Which of 11 crystals that contain titanium has an entropy at 298 K of 28.2 J/(K·mol of atoms), to within 0.8 J/(K·mol of atoms)? We calculate the entropy at 298 K one candidate at a time with PET-OMAD-S in UPET 0.3.1. Here are the mean nearest-neighbour distances of the candidates, from calculations done before.

```
candidate       structure  mean nearest-neighbour distance (Å)
TiPtGe       half-Heusler                                2.562
TiAl               P4/mmm                                2.797
Hf3TiNi4Sn4         P-43m                                2.588
TiSe              WC type                                2.569
Ti2NbB6              R-3m                                1.958
Ti2BeRu            P4/mmm                                2.599
TiNbH4             P4/mmm                                1.920
TiAs            NiAs type                                2.577
TiTaRh6             Fm-3m                                2.702
Ti3InN4             Pm-3m                                2.168
Ti3Ru2Os            P-3m1                                2.637
```

In earlier results for crystals that contain titanium, a larger mean nearest-neighbour distance usually came with a higher entropy at 298 K. The search makes use of this.

1. We start with Ti2BeRu, which gives 24.7 J/(K·mol of atoms).
2. This is too low, so we go to a crystal with a larger mean nearest-neighbour distance: TiTaRh6, whose mean nearest-neighbour distance is 2.702 Å. It gives 31.1 J/(K·mol of atoms).
3. Linear estimation from the last two results points to a mean nearest-neighbour distance of about 2.655 Å. Next is Ti3Ru2Os, closest at 2.637 Å, giving 27.5 J/(K·mol of atoms).

The search ends here, since this crystal is the one sought.